Setting the Debye temperature of BP (wurtzite) by adjusting the pressure

Problem: at which pressure does the Debye temperature of BP (wurtzite) reach 1073 K, within 1 K? I answer this with PBEsol calculations in Quantum ESPRESSO 7.5. Runs are only possible at 0, 2, 4 and 8 GPa.

The first run, at 8 GPa, gives 1091 K. Starting from the extreme setting gave a value that is too high, so I move inward to 4 GPa. The result is 1079 K. A straight line through the last two runs reaches the target at about 2.0 GPa. The nearest available setting is 2 GPa, which gives 1073 K. This is within the tolerance, so the search ends here after three runs.

I collect all of these runs in the following table, in the order in which I made them.

```json
[
  {"pressure (GPa)": 8, "elastic Debye temperature (K)": 1091},
  {"pressure (GPa)": 4, "elastic Debye temperature (K)": 1079},
  {"pressure (GPa)": 2, "elastic Debye temperature (K)": 1073}
]
```